The question was at which biaxial strain in the (0001) plane the density of states near the Fermi level of TcN (NiAs type) reaches 0.679 states/eV per atom, within 0.007 states/eV per atom. It was answered by calculations with PBE in VASP. The answer has to be looked for among -1.2, 0, +1.2 and +2.4 %, since runs are possible at these settings only.

The search was started at 0 %, where 0.653 states/eV per atom was obtained. Too low a value was obtained, and one run does not show which way to go. A second run at +1.2 % gave 0.682 states/eV per atom. This lies within the tolerance, and the search was stopped after two runs.